## Looking through crystals of two elements to match a required shortest interatomic distance

The question was which of 11 crystals of two elements would reach a shortest interatomic distance of 2.878 Å, to within 0.030 Å. To answer it, the shortest interatomic distance was calculated for one candidate after another with PBE+D3(BJ), using the unnamed code. For all candidates, the mean atomic mass was already available, as shown in the table.

| candidate | structure | mean atomic mass (u) |
|---|---|---|
| PtS2 | CdI2 type | 86.40 |
| Ta2N | P-3m1 | 125.30 |
| PtSe2 | CdI2 type | 117.67 |
| AgI | P6_3mc | 117.39 |
| InSe | P6_3/mmc | 96.90 |
| WSe2 | 2H-MoS2 type | 113.93 |
| Bi2Se3 | tetradymite | 130.97 |
| BiTe | P-3m1 | 168.29 |
| BeI2 | CdI2 type | 87.60 |
| GaS | P6_3/mmc | 50.89 |
| SnO | litharge | 67.35 |

Earlier results showed a trend for crystals of two elements: those with a higher mean atomic mass mostly had a larger shortest interatomic distance. This guided which candidate was tried.

The search began with InSe. Its shortest interatomic distance came out as 2.660 Å. Since the result was below the target, I moved to a higher mean atomic mass and took Ta2N (125.30 u). This gave 2.167 Å. The result for Ta2N moved away from the target, against the rule of thumb, which showed that the mean atomic mass was not all that mattered. The search continued. To bring the value up, a candidate with a higher mean atomic mass was needed. The choice was BiTe, at 168.29 u, and its result was 3.059 Å. Since the result was above the target, I moved to a lower mean atomic mass and took Bi2Se3 (130.97 u). This gave 2.863 Å. This met the target: Bi2Se3 gave 2.863 Å, and four runs had been needed in total.